# Selecting a crystal from crystals that contain oxygen by its refractive index

Which of 16 crystals that contain oxygen has a refractive index of 1.853, within 0.030? We calculate the refractive index one candidate at a time with LDA in VASP. The minimum direct gap of each candidate is known from earlier calculations and is listed in the following table.

```
candidate,minimum direct gap (eV)
TiO2 (P3_121),3.511
SiO2 (rutile),5.673
Ba2CaWO6 (I4/m),2.933
LaYAl2O6 (R32),4.536
TaNbB2O8 (I-4m2),3.125
ZrTiSn2O6 (P4mm),1.544
MgO (zinc blende),3.709
SiO2 (P4_32_12),5.505
Ba2ZrPbO6 (P4/mmm),1.990
MgO (P4_2/mnm),3.544
SrTiO3 (P4mm),2.154
LiGaO2 (P6_3/mmc),3.042
Al3InO6 (R3),3.929
Li2NbBiO6 (R3),1.681
BaO (rock salt),1.696
Mg6ZnCdO8 (Cmmm),2.006
```

For crystals that contain oxygen, earlier results indicate that the refractive index is mostly lower where the minimum direct gap is larger, and the search made use of this. For the first candidate, BaO, the calculation gives 2.095. This is too high, so a crystal with a larger minimum direct gap comes next: LiGaO2, whose minimum direct gap is 3.042 eV. It gives 1.879. This is the crystal that was sought, and the search ends here.